Goal: among 13 crystals of space group I4/mmm, find one with a density of 11.4 g/cm³ within 0.5 g/cm³. The density is computed with GFN1-xTB in tblite for one candidate after another.

The table below gives the known mean atomic mass of each candidate.

| candidate | mean atomic mass (u) |
|---|---|
| Ir | 192 |
| Ti5C2N3 | 31 |
| Ag5Br4F | 88 |
| Ti3CN2 | 31 |
| TaW6 | 183 |
| NbW6 | 171 |
| TaNb6 | 105 |
| TiPd7 | 99 |
| Pd | 106 |
| Cu5Br4F | 66 |
| C | 12 |
| CdPb4Se5 | 134 |
| Nb7V | 88 |

Earlier results for crystals of space group I4/mmm show that those with a higher mean atomic mass mostly have a higher density. I used this to guide the choice.

1. Starting with C, I obtain a density of 3.4 g/cm³.
2. The value lies below the target, which points to a higher mean atomic mass. The next candidate is TiPd7, with 99 u, and it yields 10.7 g/cm³.
3. A straight line through the last two results puts the target at a mean atomic mass of about 107 u. Of the remaining candidates, Pd comes nearest (106 u), and it gives 11.2 g/cm³.

The result meets the target value 11.4 g/cm³, so this is the crystal I was looking for.